This section determines which pressure brings the mean nearest-neighbour distance of CaH2 (fluorite) to 2.310 Å within 0.004 Å, using PET-OMat-S+D3(BJ) in UPET. Calculations are available only at 0, 1.5, 3 and 4.5 GPa.

The first run, at 1.5 GPa, gives 2.299 Å. So far the value is too low. It is known that pressure usually brings the atoms closer together. The next run accordingly used 0 GPa and obtained 2.320 Å. The search ends without a suitable setting. The target 2.310 Å lies between the results for the neighbouring settings 0 GPa and 1.5 GPa, but neither falls within the tolerance. The closest is 0 GPa, with 2.320 Å, and a straight line between the two results reaches the target at about 0.7 GPa.